Here is how I searched the 10 films that contain europium for one with a surface energy of 0.654 J/m², to within 0.020 J/m². Each surface energy was calculated separately with MACE-MPA-0 in MACE.

Earlier calculations give the mean nearest-neighbour distance for every candidate, and I have collected these in the following table.

```
candidate         crystal structure    film  mean nearest-neighbour distance (Å)
EuGdO2(11-20)                   R3m   5.7 Å                               2.2220
EuPd2Si2(100)                I4/mmm   4.2 Å                               2.5500
EuAl4(100)                   I4/mmm   4.3 Å                               2.7835
CaEu(11-20)                 WC type   9.7 Å                               3.9095
EuGe2(11-20)                 P6/mmm  11.0 Å                               2.7736
EuZn2P2(11-20)                P-3m1   4.0 Å                               2.5191
KEuAl2Au2(010)                   Cm   7.3 Å                               2.8091
EuMg(110)                 CsCl type  11.3 Å                               3.4643
EuAl2GaAs(11-20)               P3m1   8.5 Å                               2.6547
EuS(001)                  rock salt   8.8 Å                               2.9053
```

The choice was guided by earlier results for films that contain europium, where those with a larger mean nearest-neighbour distance mostly have a lower surface energy. To begin with I took EuPd2Si2(100), which gave 1.048 J/m². Being too high, the result pointed to a crystal with a larger mean nearest-neighbour distance. That was EuMg(110), at 3.4643 Å, with a result of 0.533 J/m². Being too low, the result pointed to a crystal with a smaller mean nearest-neighbour distance. That was EuS(001), at 2.9053 Å, with a result of 0.445 J/m². Against expectation, the value for EuS(001) drifted away from the target, a sign that the mean nearest-neighbour distance is not all that matters. I went on searching. To bring the value up, the next candidate needed a smaller mean nearest-neighbour distance, so I took EuGe2(11-20) (2.7736 Å), which gave 0.486 J/m². That is too low, so next I took a crystal with a smaller mean nearest-neighbour distance: EuAl2GaAs(11-20), whose mean nearest-neighbour distance is 2.6547 Å. It gave 0.657 J/m². That makes this crystal the one being looked for, and the search stops here.